Co3NiSi4 (R3): transverse strain against strain along [1-100] under uniaxial stress

The transverse strain of Co3NiSi4 (R3) should come to 0.489 %, within 0.100 %. Runs with SevenNet-0 in SevenNet 0.13.0 search for the strain along [1-100] under uniaxial stress that gives it. Settings are limited to -3, -1.5, +1.5 and +3 %.

At +3 %, the first run gives −0.935 %. The current result is too low. This points to −1.5 %, because a crystal that is stretched in one direction usually shrinks across it, and the run at −1.5 % gives 0.516 %.

The result is within tolerance, which ends the search after two runs. An interpolation between runs gives about −1.42 % for exactly 0.489 %.